**Searching crystals that contain selenium for a wanted formation energy**

We have 12 crystals that contain selenium. We want one with a formation energy of -1.2947 eV/atom, give or take 0.0300 eV/atom. Each candidate is calculated separately with PET-OMAD-S in UPET 0.3.1.

Each candidate comes with a known mean atomic mass. The table shows these values.

| candidate | structure | mean atomic mass (u) |
|---|---|---|
| Cd2TeSe | R-3m | 107.8 |
| WSnTeSe3 | C2/m | 111.2 |
| Pb3TeSe2 | P2_1/m | 151.2 |
| AlGaAg2Se2S2 | C2 | 66.8 |
| Cd6SeS5 | P-3m1 | 76.1 |
| Zn4SeS3 | Amm2 | 54.6 |
| ZrHfSi2SeS | Imm2 | 72.8 |
| Mg3CdSe3S | R3m | 56.8 |
| Zn4PbSe2S3 | I4mm | 72.3 |
| AlInCdSe4 | I-4 | 81.4 |
| Mg2SeS | P3m1 | 39.9 |
| Ca2Zn3Te3Se2 | R3m | 81.7 |

We can lean on earlier results for crystals that contain selenium. In those, the formation energy is mostly higher where the mean atomic mass is higher. So we pick candidates with that in mind.

We calculate WSnTeSe3 first and get -0.2142 eV/atom.

Above target. We go to Mg2SeS, with its lower mean atomic mass of 39.9 u, and get -1.3138 eV/atom.

That is close enough to the target. This crystal is the one, and it took two runs to find.